# Selecting among films that contain selenium by surface energy

Among 12 films that contain selenium, we seek one with a surface energy of 0.652 J/m², allowing a deviation of 0.010 J/m². Each candidate is calculated separately with PBEsol, using VASP 6.6.1.

For each candidate, the mean nearest-neighbour distance is already available from earlier calculations and is collected in the table that follows.

| candidate | crystal structure | film | mean nearest-neighbour distance (Å) |
|---|---|---|---|
| Pb4Te2SeS(010) | C2/m | 11.0 Å | 2.939 |
| Ni2SeS(11-20) | P-6m2 | 5.3 Å | 2.255 |
| CuSe2(100) | Pnnm | 5.0 Å | 2.361 |
| Pd2TeSe3(100) | P2_1 | 6.3 Å | 2.522 |
| CdCu2GeSe4(100) | I-42m | 5.7 Å | 2.329 |
| PdSeS(001) | P2_1/c | 11.1 Å | 2.269 |
| Pb4Se3S(110) | P4/mmm | 9.1 Å | 2.927 |
| InCuSe2(110) | I-42d | 8.1 Å | 2.403 |
| Sc2TeSe2(100) | I-4m2 | 8.2 Å | 2.604 |
| TlCuSe2(110) | I-42d | 8.3 Å | 2.412 |
| MgCd3Se2S2(010) | Cm | 8.4 Å | 2.481 |
| Pb2SeS(110) | P4/mmm | 6.0 Å | 2.733 |

For films that contain selenium, earlier results show that the mean nearest-neighbour distance and the surface energy mostly move in opposite directions, with a larger mean nearest-neighbour distance usually meaning a lower surface energy. This pattern guided which candidates were tried. A first calculation, for Pb4Se3S(110), returns 0.297 J/m². That result is too low, so the next candidate is a crystal with a smaller mean nearest-neighbour distance: InCuSe2(110), whose mean nearest-neighbour distance is 2.403 Å. It gives 0.408 J/m². Being below the target, this calls for a smaller mean nearest-neighbour distance. The next candidate is therefore Ni2SeS(11-20), whose mean nearest-neighbour distance of 2.255 Å leads to 0.645 J/m². With this the search ended, since this crystal meets the target of 0.652 J/m², after three runs in total.